A target shear modulus among crystals of space group Pm-3m that contain carbon

Search among 10 crystals of space group Pm-3m that contain carbon for one with a shear modulus of 41.8 GPa, with a tolerance of 7.0 GPa. The shear modulus of each candidate is calculated in turn, with PBEsol in VASP. From earlier runs, the formation energy of each candidate is as follows.

```
candidate  formation energy (eV/atom)
TaV3C4                        −0.5104
Hf3VC4                        −0.7793
Nb4CN3                        −1.0716
Zr3VC4                        −0.6758
Mg3GaC                         0.1313
Sc3ZnC                        −0.4335
Ti4C3N                        −1.2117
Ti3CdC                        −0.5095
NbW3C4                        −0.0210
ZrTa3C4                       −0.7429
```

For crystals of space group Pm-3m that contain carbon, past results show a higher formation energy usually together with a lower shear modulus. Candidates are picked accordingly. A first calculation on Ti3CdC returns 108.7 GPa. Too high. Next is NbW3C4, which has a higher formation energy (−0.0210 eV/atom), giving 182.9 GPa. NbW3C4 moves the value away from the target, contrary to the rule of thumb. The formation energy alone does not decide the outcome, so the search continues. With the value too high, Mg3GaC comes next for its higher formation energy of 0.1313 eV/atom, and it gives 46.5 GPa. Found it. This crystal meets the tolerance after three runs.